The density of states near the Fermi level of NbV (Cmmm) should come to 1.509 states/eV per atom, within 0.010 states/eV per atom. I searched for the biaxial strain in the (010) plane that does this, using PBE in GPAW. We can only run it at -2.4, -1.2, 0, +1.2 and +2.4 %.

First I tried 0 %. The result was 1.656 states/eV per atom. The value was too high. With one point I didn't know the direction, so I tried +2.4 %. That gave 1.783 states/eV per atom. From the last two runs, a linear estimate gives roughly -2.8 %. So I ran -2.4 %, the nearest setting. That gave 1.502 states/eV per atom. This lies within the tolerance of the target. The search took three runs.